Which of 10 crystals of space group Amm2 reaches a density of 4.61 g/cm³, to within 0.20 g/cm³? Candidates are calculated in turn with r2SCAN in the unnamed plane-wave code. The mean atomic mass of each candidate is already known and listed below.

| candidate | mean atomic mass (u) |
|---|---|
| TiAl | 37 |
| WC | 98 |
| B4As3N | 35 |
| GaIn3As4 | 89 |
| Ge7Sn | 78 |
| PbZrO3 | 69 |
| AlB3P4 | 23 |
| BaTiO3 | 47 |
| Ga3InP4 | 56 |
| GaIn3P4 | 67 |

Within crystals of space group Amm2, those with a higher mean atomic mass have mostly shown a higher density in earlier results, and the selection follows this rule.

The first candidate is PbZrO3, with a density of 7.84 g/cm³. A value that is too high calls for a lower mean atomic mass, so Ga3InP4, whose mean atomic mass is 56 u, is calculated next, giving 4.30 g/cm³. The value is too low, which points to a higher mean atomic mass. The next candidate, GaIn3P4 at 67 u, gives 4.59 g/cm³. This is the crystal that matches 4.61 g/cm³, found after three runs.